## Volume per atom of NiPtSi2 (Pm) as a function of share of Ni replaced by Pd

Task: find the share of Ni replaced by Pd at which NiPtSi2 (Pm) has a volume per atom of 14.4 Å³, give or take 0.1 Å³. Each run uses PBEsol in VASP. Only a fixed set of settings is allowed: 0, 25, 50, 75 and 100 %.

To begin, we take 25 %. This yields 13.7 Å³. That is too low. One run cannot show which way to go, so we try a second setting, at 75 %. It gives 14.4 Å³. The result falls within the tolerance. No further runs are needed.